ZrHfTeO3 (single layer): setting the film height with the strain along a shortest lattice vector under uniaxial stress

We want to find the strain along a shortest lattice vector under uniaxial stress at which ZrHfTeO3 (single layer) has a film height of 5.704 Å, give or take 0.005 Å. To find it, we run PBE calculations in GPAW. The available settings are limited to -1, 0, +1 and +2 %.

Our first try is at 0 %, which gives 5.738 Å. Since the value is too high and one run shows no direction, we add a run at +2 %. It comes out at 5.675 Å. Drawing a straight line through the last two results, we expect the target near +1.1 %. We take the closest available setting, +1 %, and get 5.706 Å. That does it: +1 % gives 5.706 Å, close enough to the target of 5.704 Å. In all, we made three runs.